Question: at which strain along [111] under uniaxial stress does the density of GaN (zinc blende) reach 6.163 g/cm³, within 0.004 g/cm³? Answered by calculations with LDA in CP2K. Runs can be set up at 0, +0.75, +1.5 and +2.25 %. Intermediate settings are not possible.

Run 1, at 0 %, gives 6.193 g/cm³.

With the value too high, +0.75 % is taken next, since stretching a crystal usually lowers its density. Obtained: 6.164 g/cm³. That meets the target 6.163 g/cm³ within tolerance. Search stopped after two runs.